To pin down the pressure at which C (diamond) had a density of 3.50 g/cm³, within 0.01 g/cm³, a series of PBE runs was made in Quantum ESPRESSO 7.5. Only a fixed set of settings was available for the simulations: 0, 3, 6, 9 and 12 GPa.

The first run, at 9 GPa, gave 3.58 g/cm³. With the current value too high, the search drew on a basic fact: pressure raises the density. Following it, the next run was made at 3 GPa and gave 3.53 g/cm³.

A linear estimate from the last two runs put the target near −0.6 GPa, so the run was made at 0 GPa, the closest setting available. It gave 3.50 g/cm³. That was close enough to 3.50 g/cm³, and the search ended after three runs.

For reference, the runs appear below in the sequence in which they were performed.

| pressure (GPa) | density (g/cm³) |
|---|---|
| 9 | 3.58 |
| 3 | 3.53 |
| 0 | 3.50 |